Finding the strain along [001] under uniaxial stress that gives SiC (zinc blende) a target volume per atom

At what strain along [001] under uniaxial stress does SiC (zinc blende) reach a volume per atom of 10.267 Å³, within 0.007 Å³? I worked it out with Tersoff calculations in LAMMPS 22 Jul 2025. Runs are only possible at -3, -2, -1 and 0 %, so I'll stick to those.

First I tried 0 %. That gives 10.355 Å³.

The current value is too high. I went to -1 % because stretching a crystal usually gives it more volume, and that run returned 10.309 Å³.

A straight line through the last two runs reaches the target at about -1.9 %. The nearest setting I can use is -2 %, which gives 10.263 Å³.

This is close enough to 10.267 Å³, so no further runs were needed.